Adjusting the pressure to set the volume per atom of Zr3Si3N8 (C2)

In this section, the pressure was sought at which the volume per atom of Zr3Si3N8 (C2) reached 11.500 Å³ to within 0.040 Å³. The runs were made with PBEsol in Quantum ESPRESSO. No settings other than 0, 4, 8 and 12 GPa could be used for the runs.

The search began at 0 GPa, where the value came out at 11.759 Å³. The current result was too high. As pressure lowers the volume per atom, the setting was moved to 4 GPa, where the value came out at 11.490 Å³.

With this value inside the tolerance, the search was complete after two runs. By interpolation between the runs, exactly 11.500 Å³ corresponded to about 3.85 GPa.